The aim is to find the pressure at which the minimum optical phonon frequency of LiBi (P4/mmm) equals 212.15 cm⁻¹ to within 2.00 cm⁻¹. I use PBEsol calculations carried out with GPAW. I could only run calculations at 0, 1, 2 and 4 GPa, so the answer is restricted to these settings.

A first calculation at 0 GPa results in 189.18 cm⁻¹.

I began at an extreme of the setting range and obtained a value below the target. That left settings on one side only, and I continued with 2 GPa, which yielded 211.58 cm⁻¹.

The result agrees with 212.15 cm⁻¹ within the tolerance, which concluded the search. In total I made two runs.